The task is to find the thickness of a film with (0001) faces that brings the electron affinity of TiZnO3 (R-3) to 3.505 eV, within 0.003 eV, using LDA in SIESTA. For the structures, we used ones already relaxed with PBEsol, a separate method from the one used here. Here the choice is fixed in advance: a run is possible at 4.6, 9.2, 13.8 and 18.4 Å and at no other setting.

The first run, at 4.6 Å, gives 3.319 eV.

Look at where we started: an end of the range, and the value was already too low. Only one direction is left, so we go to 13.8 Å, which gives 3.505 eV. That is within the tolerance, so we stop.